Among 13 crystals that contain vanadium, a crystal with a maximum zone-centre phonon frequency without LO shift of 650.20 cm⁻¹, to within 20.00 cm⁻¹, was sought. Candidates were calculated one after another with PET-OMat-S, using UPET. Values of the mean atomic mass, already known for every candidate, are given in the table below.

| candidate | structure | mean atomic mass (u) |
|---|---|---|
| V3Pt2Re3 | P-6m2 | 138 |
| ZrVC2 | P-6m2 | 42 |
| ZrVMo2 | P2/m | 84 |
| VAlFe2 | Heusler | 47 |
| V5W2N7 | P-6m2 | 51 |
| TiV3Mn8 | P-4m2 | 53 |
| TaVO4 | P-42_1m | 49 |
| NbVO4 | I4_1md | 35 |
| HfVW | Imma | 138 |
| ZrTi2VO8 | Cmm2 | 30 |
| ScV2IN2 | P-6m2 | 50 |
| Ta3V3Sb2 | Pmm2 | 117 |
| Mg2ScVO6 | Cc | 24 |

For crystals that contain vanadium, previous results indicated that the mean atomic mass and the maximum zone-centre phonon frequency without LO shift mostly moved in opposite directions, those with a higher mean atomic mass having a lower maximum zone-centre phonon frequency without LO shift. This informed the selection.

The first candidate was ZrVC2, whose maximum zone-centre phonon frequency without LO shift came out as 705.73 cm⁻¹. To lower the result, a candidate with a higher mean atomic mass was selected, namely V5W2N7 (51 u). It gave 638.25 cm⁻¹. The value agreed with the target of 650.20 cm⁻¹, so this crystal was taken as the one sought.